## Which share of Si replaced by Al gives TiSi2 (Cmcm) the wanted lattice parameter b

Search for TiSi2 (Cmcm): at what share of Si replaced by Al is the lattice parameter b equal to 3.6809 Å, within 0.0050 Å? Each run is a MACE-MPA-0 calculation in MACE. Runs are available only at 0, 37.5, 50, 75 and 100 %.

The first run is at 75 %. It gives 3.7268 Å. Too high. A second run at 50 % shows which way to go. It gives 3.6941 Å.

A straight line through the two latest runs meets the target at about 40 %. At 37.5 %, the nearest setting, the run gives 3.6806 Å. This is within the tolerance. The search ends.